This section seeks, among 14 crystals that contain fluorine, a crystal whose density equals 3.5 g/cm³ to within 0.1 g/cm³, with each candidate calculated in turn using RPBE as implemented in VASP. The mean atomic mass of each candidate is already known and is listed in the table below.

| candidate | structure | mean atomic mass (u) |
|---|---|---|
| PbF2 | fluorite | 81.73 |
| BaLiF3 | cubic perovskite | 40.25 |
| KMgF3 | cubic perovskite | 24.08 |
| ScF3 | ReO3 type | 25.49 |
| GaF | CsCl type | 44.36 |
| BaF2 | fluorite | 58.44 |
| LiF | rock salt | 12.97 |
| GaF | zinc blende | 44.36 |
| MnF2 | rutile | 30.98 |
| CdF2 | fluorite | 50.14 |
| CaF2 | P4/mmm | 26.02 |
| CsCaF3 | cubic perovskite | 46.00 |
| KFeF3 | cubic perovskite | 30.39 |
| CaF2 | fluorite | 26.02 |

Previous results for crystals that contain fluorine suggest a common trend: where the mean atomic mass is higher, the density is mostly higher as well, and the search draws on this.

For the first candidate, ScF3, the result is 2.4 g/cm³. Since this is too low, a crystal with a higher mean atomic mass is taken next: BaLiF3, with a mean atomic mass of 40.25 u, which gives 4.8 g/cm³. Drawing a straight line through the two most recent results places the target near a mean atomic mass of 32.26 u, so MnF2, the closest of those left at 30.98 u, is calculated next and yields 3.6 g/cm³. The search therefore ends with this crystal, which matches the target of 3.5 g/cm³ after three runs.